# Maximum zone-centre phonon frequency without LO shift screening across crystals that contain silver

Question: which of 11 crystals that contain silver has a maximum zone-centre phonon frequency without LO shift of 844 cm⁻¹, within 30 cm⁻¹? Maximum zone-centre phonon frequency without LO shift was calculated one candidate at a time with MACE-MPA-0 in MACE 0.3.16.

For guidance, the known mean atomic mass of every candidate is listed below.

```
candidate           mean atomic mass (u)
AgSiBO4 (I-4)                       30.1
AlGa3Ag4O8 (P-3m1)                  49.7
LiAgO (P6_3/mmc)                    43.6
TaAlCoAg (F-43m)                    93.7
AgSbS2 (R3m)                        73.4
MgAgBO3 (P6_3/mmc)                  31.8
Cu2Ag2BrCl3 (Pmm2)                  66.1
Cu2AgPt (P4mm)                     107.5
Ti2AlAgO6 (P4/mmm)                  32.7
AgSn (CsCl type)                   113.3
NiAgPt2 (P4/mmm)                   139.2
```

Previous results for crystals that contain silver say that a higher mean atomic mass mostly means a lower maximum zone-centre phonon frequency without LO shift, at least within this group. The search relies on that.

First candidate: AgSiBO4, with a maximum zone-centre phonon frequency without LO shift of 1015 cm⁻¹. Above target, so the next candidate has a higher mean atomic mass: LiAgO at 43.6 u. It gives 611 cm⁻¹. From a straight-line estimate the target should lie at a mean atomic mass of about 35.8 u. Next is Ti2AlAgO6 (32.7 u), giving 847 cm⁻¹. This crystal meets the target within the tolerance. Total: three runs.